Searching crystals that contain tantalum for a target mean nearest-neighbour distance

Among 13 crystals that contain tantalum, we search for one whose mean nearest-neighbour distance is 2.5431 Å within 0.0200 Å. The candidates are calculated one by one with SevenNet-0, using SevenNet. Below are the candidates together with their known mean atomic mass.

```
candidate           mean atomic mass (u)
K3TaNb2O9 (Cmmm)                    41.9
TaNbN (P4/nmm)                      96.0
TaW3 (Fm-3m)                       183.1
TaCo3 (Cu3Au type)                  89.4
Ta2Si3Ge (C2)                       86.5
Ta2VN3 (P-6)                        75.8
TaW2N3 (P-62c)                      98.4
TaNbAg2O6 (R-3)                     58.6
Ca2TaSbO6 (I4/m)                    47.9
TaNb5N6 (P-6m2)                     60.8
Ba2TaBiO6 (Pmm2)                    76.1
Ta2VN3 (P-6m2)                      75.8
ZrTaCl6 (Fm-3m)                     60.6
```

In crystals that contain tantalum, as earlier results show, the mean nearest-neighbour distance is mostly larger when the mean atomic mass is higher. This served as our guide in the search.

First we calculate Ta2Si3Ge and obtain 2.6139 Å. Too high, so we move to a lower mean atomic mass. The candidate Ta2VN3 (P-6) has 75.8 u and gives 2.0627 Å. Since the value is too low, the next choice is Ba2TaBiO6, with a higher mean atomic mass of 76.1 u. Its result is 2.1474 Å. After three runs, the search ends without a match. The results so far and the rule that guided the search both point to a wanted crystal with a mean atomic mass between 76.1 u and 86.5 u, but none of the candidates not yet tried falls in that range. The closest result was that of Ta2Si3Ge, at 2.6139 Å.